The search determines the share of C replaced by Si at which the density of C (diamond) reaches 3.15 g/cm³ to within 0.02 g/cm³, using PBE calculations in GPAW. Values exist only at 0, 37.5, 50, 87.5 and 100 %, with no intermediate settings.

A first calculation at 0 % yields 3.51 g/cm³. A value above the target at the outermost setting leaves settings on one side only. The next, 50 %, yields 3.16 g/cm³. As this lies within the tolerance, no further runs are needed. The search took two runs.